This search concerns MnFeNiPt (Pmmm) and its mean nearest-neighbour distance. The target is 2.595 Å, with a tolerance of 0.001 Å. The setting to vary is the biaxial strain in the (010) plane, and the runs use SevenNet-l3i5 in SevenNet 0.13.0. Runs can be carried out at 0, +0.8, +1.6 and +2.4 % and at no other settings.

At 0 %, the first run gives 2.599 Å. With the starting setting at the edge of what is available and its result above the target, the search can only proceed in one direction. It moves to +1.6 %, where the calculation returns 2.590 Å. A straight line through the two latest runs suggests about +0.71 %. The run is made at +0.8 %, the closest available setting. It gives 2.595 Å. That meets the target of 2.595 Å. No further runs are needed.